# Screening crystals of space group P3m1 that contain selenium for a target longitudinal speed of sound

Using MACE-MPA-0 in MACE, candidates from 13 crystals of space group P3m1 that contain selenium are calculated one after another to find a longitudinal speed of sound of 2.75 km/s, within 0.09 km/s. Earlier calculations give the volume per atom of each candidate, as listed below.

```
candidate    volume per atom (Å³)
MgCd2SeS2                   26.52
CaTiSeO2                    15.22
Hg2TeSe                     34.06
Cu4Te2SeS                   22.45
CdHg2Se3                    30.86
Hg3Te2Se                    35.10
MgHgTeSe                    32.69
Zn2TeSe                     26.71
Mn2BeSeS2                   19.92
Be2Cd4Se3S3                 23.80
Be3HgSeS3                   18.01
Mg4Te2SeS                   29.69
Cd2TeSe                     33.50
```

Among crystals of space group P3m1 that contain selenium, a larger volume per atom has mostly gone with a lower longitudinal speed of sound in earlier results. The choice of candidates follows this trend.

1. Starting with CaTiSeO2, the calculation gives 5.98 km/s.
2. With the result too high, Hg3Te2Se is chosen for its larger volume per atom of 35.10 Å³. It yields 2.77 km/s.

This crystal is the one the search was looking for, found after two runs.